The task is to find, among 12 crystals of four elements, one with an effective electron mass of 1.092 mₑ to within 0.040 mₑ. I run PBE in VASP for one candidate after another.

From earlier calculations I already have the band gap for every candidate:

\begin{tabular}{lr}
\hline
candidate & band gap (eV) \\
\hline
YScAl3N5 (Imm2) & 1.1 \\
KLaZr2O6 (Imm2) & 3.7 \\
ZrTi2Pb3O9 (P4mm) & 1.9 \\
ScGaInN3 (Cm) & 1.5 \\
CaY4CdSe8 (F-43m) & 1.3 \\
Mg2Zn5Te6S (R3m) & 0.7 \\
MgZn6CdO8 (Pm) & 0.7 \\
K2Si2Sn2O7 (P-3m1) & 2.7 \\
Sc2TaNbO8 (Pmma) & 2.2 \\
Al3GaSbAs3 (R3m) & 0.6 \\
ScGa2InO6 (P-3m1) & 1.9 \\
ZrSi2SnO8 (Cm) & 3.5 \\
\hline
\end{tabular}

The choice follows what earlier results show for crystals of four elements, namely that the effective electron mass tends to rise with the band gap. I start with K2Si2Sn2O7, which gives 0.555 mₑ. The result is below the target. Next is KLaZr2O6, with a larger band gap of 3.7 eV, which gives 1.069 mₑ. With this crystal the search is complete after two runs.